The question is this. At which strain along [110] under uniaxial stress does the volume per atom of Sr2TiSnO6 (Fm-3m) reach 12.813 Å³, within 0.010 Å³? We answer it with calculations using rigid-ion Morse in LAMMPS. Only a fixed set of settings can be run: -1.2, 0, +1.2 and +2.4 %.

The first run, at -1.2 %, gives 12.659 Å³. Here the result is too low. Since stretching a crystal usually gives it more volume, we can tell where to look rather than guess. The next run uses 0 %, and it yields 12.734 Å³.

Drawing a straight line through the last two results, we expect the target near +1.3 %. We run at +1.2 %, the closest setting available, and obtain 12.812 Å³. The run at +1.2 % gives 12.812 Å³, which is close enough to 12.813 Å³. The search ends after three runs.